# Searching among crystals of space group C2/m for a given minimum direct gap

Our search covers 14 crystals of space group C2/m. The target is a minimum direct gap of 1.6 eV with a tolerance of 0.1 eV. Each step is one calculation with HSEsol in VASP. A different method, r2SCAN, was used to relax the structures first.

The mean atomic mass is already known for every candidate. It is listed below.

```json
[
  {"candidate": "Ge3Te2Se", "mean atomic mass (u)": 92.01},
  {"candidate": "ZrPtSn2Se8", "mean atomic mass (u)": 96.29},
  {"candidate": "Hf2SiGeO8", "mean atomic mass (u)": 48.81},
  {"candidate": "Cd2Pb3Se5", "mean atomic mass (u)": 124.13},
  {"candidate": "Hf2N2O", "mean atomic mass (u)": 80.20},
  {"candidate": "Y5Al3N8", "mean atomic mass (u)": 39.85},
  {"candidate": "Zr2SiGeO8", "mean atomic mass (u)": 34.26},
  {"candidate": "Ti2SiGeO8", "mean atomic mass (u)": 27.04},
  {"candidate": "CdSnO3", "mean atomic mass (u)": 55.82},
  {"candidate": "NaN3", "mean atomic mass (u)": 16.25},
  {"candidate": "HfTi3O8", "mean atomic mass (u)": 37.51},
  {"candidate": "ZrPtSn2S8", "mean atomic mass (u)": 65.02},
  {"candidate": "Sn2Pb3S5", "mean atomic mass (u)": 101.93},
  {"candidate": "HfTiSn2S8", "mean atomic mass (u)": 60.02}
]
```

A trend from earlier results guides the choice. Among crystals of space group C2/m, those whose mean atomic mass is higher mostly have a minimum direct gap that is smaller. First in line is Ge3Te2Se. The calculated minimum direct gap is 0.5 eV. The result falls short of the target. So we look for a lower mean atomic mass and take ZrPtSn2S8, with 65.02 u. Its result is 1.6 eV. This crystal meets the target of 1.6 eV. The search took two runs.